## A search over crystals of four elements for a target volume per atom

Here is the question. Which of these 14 crystals of four elements has a volume per atom of 13.1 Å³, within 0.2 Å³? We calculate the volume per atom one candidate at a time, with LDA+U in SIESTA 5.4.2.

We do know the mean atomic mass of every candidate. The table lists it:

```
candidate           mean atomic mass (u)
Li8GeSnO8 (Amm2)                    20.8
Sr2TiSnO6 (P4/mmm)                  43.8
TiSn2Pb3O9 (Pm)                     70.1
HfTiSn2O8 (P-1)                     49.3
TiGeSn2O8 (P-1)                     40.5
Ta3BiN4O4 (Cm)                      72.7
Sr2HfTiO6 (I4/m)                    49.8
MgVSbO6 (Cm)                        32.6
ZrMn2SnO6 (R3)                      41.6
Sr4TiSnO8 (C2/m)                    46.1
CrW2MoO12 (Amm2)                    44.2
MgTaVO6 (Cm)                        39.1
Li8SiSnO8 (Amm2)                    18.4
ZrTi2Pb3O9 (P4mm)                   63.5
```

Earlier results give us a hint for crystals of four elements. Those with a higher mean atomic mass mostly have a larger volume per atom as well. We let this guide the choice.

We calculate MgVSbO6 first and get 11.4 Å³.

Too low. We move to Sr2HfTiO6, whose mean atomic mass is higher at 49.8 u. That gives 12.3 Å³.

A linear estimate from the last two points says the mean atomic mass should be about 65.1 u. The closest remaining candidate is ZrTi2Pb3O9, with 63.5 u. Its result is 12.7 Å³.

Below target. We go to TiSn2Pb3O9, with its higher mean atomic mass of 70.1 u, and get 13.2 Å³.

That is close enough to the target. This crystal is the one, and it took four runs to find.